We look for a crystal among 9 crystals of space group P4/mmm that contain bromine with a volume per atom of 25.5 Å³, to within 0.1 Å³. Each run covers one candidate, with PBEsol in VASP 6.6.1. For guidance, the table gives the mean atomic mass of every candidate, already known.

| candidate | mean atomic mass (u) |
|---|---|
| LuPbBr5 | 111.67 |
| KSnBr5 | 79.62 |
| MgTlBr5 | 89.74 |
| CaScBr5 | 69.22 |
| ScPbBr5 | 93.10 |
| Si3Br | 41.04 |
| AuSbBr4 | 106.39 |
| ScTlBr4 | 94.83 |
| SrHfBr6 | 93.19 |

Among crystals of space group P4/mmm that contain bromine, a higher mean atomic mass has mostly gone with a larger volume per atom in earlier results, and the choice follows this. Starting with MgTlBr5, we obtain a volume per atom of 27.1 Å³. This is too high, so next is a crystal with a lower mean atomic mass: KSnBr5, with 79.62 u. It gives 28.9 Å³. KSnBr5 breaks the rule of thumb, moving the result away from the target. So mean atomic mass is not all that counts, and the search goes on. Since the value is too high, we pick CaScBr5, whose mean atomic mass is lower at 69.22 u. The result is 25.6 Å³. The target of 25.5 Å³ is met, and the search ends with this crystal.